# Searching crystals that contain cadmium for a given maximum zone-centre phonon frequency without LO shift

The question is which of 13 crystals that contain cadmium has a maximum zone-centre phonon frequency without LO shift of 264 cm⁻¹, within 10 cm⁻¹. I calculated the maximum zone-centre phonon frequency without LO shift one candidate at a time with PET-OMAD-S in UPET.

The table below gives the known mean atomic mass of each candidate.

| candidate | structure | mean atomic mass (u) |
|---|---|---|
| Ca2CdSb | Amm2 | 79 |
| Cd4TeSe2S | C2/m | 96 |
| Cd3Pd3Bi2 | Pm | 134 |
| CdHgS2 | R3m | 94 |
| Al2CdTe4 | P-42m | 97 |
| SrCd2AsP | P4mm | 84 |
| Cd2Hg2Te3Se | R3m | 136 |
| HgCdTe2 | P3m1 | 142 |
| Sc2Cd2P2C | P-6m2 | 56 |
| TiCdP2 | R3m | 56 |
| Cd3Sb2 | Pn-3m | 116 |
| Cd4TeSeS2 | Cmmm | 90 |
| BaCd2Sb2 | P-3m1 | 121 |

For crystals that contain cadmium, earlier results show that those with a higher mean atomic mass mostly have a lower maximum zone-centre phonon frequency without LO shift, so I used that to guide the choice. I started with TiCdP2, which gives 401 cm⁻¹. With the value too high, the next candidate is SrCd2AsP, with a higher mean atomic mass (84 u). It yields 293 cm⁻¹. Since the value is too high, the next choice is Cd4TeSeS2, whose mean atomic mass is higher at 90 u. The result is 196 cm⁻¹. After three runs, I have to stop here without a match. Going by the results so far and the rule I used to choose candidates, the crystal I'm after should have a mean atomic mass between 84 u and 90 u, but none of the candidates I haven't tried yet falls in that range. The closest I got was 293 cm⁻¹ for SrCd2AsP.